Using MACE-MPA-0 in MACE, we looked for the biaxial strain in the (001) plane at which the volume per atom of LiBe2SiGe (P4/nmm) comes to 14.316 Å³, allowing a deviation of 0.010 Å³. Calculations are available only at -1.5, -1, -0.5 and 0 %, so the answer is limited to these settings.

A first calculation at -1.5 % yields 14.021 Å³. The value so far is too low, and since stretching a crystal usually gives it more volume, the next run moved to -0.5 %, which gave 14.213 Å³. A linear estimate from the last two runs points to about +0.04 %. We used 0 %, as near to this as possible, and found 14.309 Å³. The result falls within the tolerance, so no further runs are needed. In total the search took three runs.